For Sr2MnO3 (C2/c), we search for the biaxial strain in the (001) plane that gives a mean nearest-neighbour distance of 2.1882 Å within 0.0010 Å, using rigid-ion Morse in LAMMPS 22 Jul 2025. Runs exist only at the following settings: -2, -1, 0, +1 and +2 %.

At 0 %, the first calculation yields 2.1820 Å.

Because the value is too low and stretching a crystal usually moves its atoms apart, the search chooses +1 % next. That run returns 2.1881 Å.

The result is close enough to the target, and no further run is needed.